The question addressed was which of 14 crystals of four elements would have an effective electron mass of 0.73 mₑ with a tolerance of 0.05 mₑ. Calculations with PBE in GPAW 26.7.0 were performed on one candidate at a time. Earlier calculations had already provided the minimum direct gap for each candidate, as shown below.

\begin{tabular}{lr}
\hline
candidate & minimum direct gap (eV) \\
\hline
Sr2ZrGeO6 (C2/m) & 3.888 \\
ZrHfSi8C10 (Cm) & 0.762 \\
CaSn2PbO6 (Amm2) & 2.253 \\
BaSrTi2O6 (Fm-3m) & 1.791 \\
BeCd3Te2Se2 (P3m1) & 0.428 \\
Mg2ZrTiS6 (R3) & 1.381 \\
Mg2TiSiO6 (R3) & 3.437 \\
K2Au2I3Cl3 (Fmm2) & 0.529 \\
Ba2ZrPbO6 (Fm-3m) & 2.136 \\
ZnCd3Se2S2 (Pm) & 0.619 \\
CdSi2SnO7 (C2) & 2.796 \\
AlGa2BAs4 (Pm) & 0.605 \\
NaLi4Ag3S4 (P-43m) & 1.050 \\
AlGaIn2N4 (Pm) & 0.815 \\
\hline
\end{tabular}

In earlier results for crystals of four elements, crystals whose minimum direct gap was larger mostly also had a larger effective electron mass. Candidates were chosen with this in mind.

CaSn2PbO6 was calculated first, and its effective electron mass was found to be 0.25 mₑ. Being too low, the result led to the choice of Mg2TiSiO6, a crystal with a larger minimum direct gap of 3.437 eV, which yielded 2.06 mₑ. A linear estimate based on the last two results gave a minimum direct gap of about 2.567 eV. The candidate CdSi2SnO7, with 2.796 eV, was closest and resulted in 0.35 mₑ. The search ended without a match. The results so far, together with the rule that guided the search, placed the minimum direct gap of the wanted crystal between 2.796 eV and 3.437 eV, but none of the untried candidates had a minimum direct gap in that range. The closest result was that of CdSi2SnO7, at 0.35 mₑ.